This entry records a search among 12 crystals that contain lead for one with a band gap of 0.40 eV, to within 0.10 eV. Candidates are calculated one after another using PBEsol in ABINIT 10.8.3. The candidates and their volume per atom, as obtained in earlier calculations, are as follows.

```
candidate	structure	volume per atom (Å³)
Pb2TeS	Pmm2	30.5
Hf2TiPb3O9	P3m1	13.4
TiSnPb2O6	Pmm2	13.2
SiPb	I-4m2	23.5
MoPbO4	I4_1/a	14.7
ZnPbSeS	Pmm2	27.6
Pb2TeSe	P3m1	38.7
ZrAl2PbO6	P4/mmm	10.1
SnPb2SeS2	P-3m1	25.9
Pb2SO	Pmma	21.1
Ag2Pb	antifluorite	23.7
ZrTiPb2O6	I4mm	13.3
```

Earlier results for crystals that contain lead show that those with a larger volume per atom mostly have a smaller band gap. This trend guides the choice of candidates here. The first calculation, for Hf2TiPb3O9, yielded 2.79 eV. Too high. Following the rule of thumb, Pb2TeS was chosen next for its larger volume per atom of 30.5 Å³, and it gave 0.33 eV. This identifies the crystal in question, and no further candidates were examined.